At what share of Cd replaced by Mg does CdSe (zinc blende) get an effective hole mass of 0.251 mₑ, within 0.010 mₑ? Calculations with HSE06 in the unnamed plane-wave code answer that. Keep in mind that calculations could only be done for 0, 25, 50, 75 and 100 %.

The first run, at 75 %, gives 0.468 mₑ.

Since the value is too high and a single point gives no direction, I tried 50 % next, which gives 0.418 mₑ.

Continuing in the same direction to 0 % gives 0.256 mₑ.

With that, the target is met within tolerance and no further runs are needed.